Finding the biaxial strain in the (010) plane that gives Cu2SiSe3 (Cc) a chosen mean nearest-neighbour distance

Task: find the biaxial strain in the (010) plane that brings the mean nearest-neighbour distance of Cu2SiSe3 (Cc) to 2.314 Å. The result may deviate by 0.001 Å. We compute with PBEsol in GPAW. We can run the calculation at -2.4, -1.6, -0.8 and 0 %, and at no other setting.

The first run is at −2.4 %. It gives 2.307 Å.

The value so far is too low. We know that stretching a crystal usually moves its atoms apart. The next setting is therefore −1.6 %. It gives 2.313 Å.

The result is close enough to 2.314 Å. No further run is needed.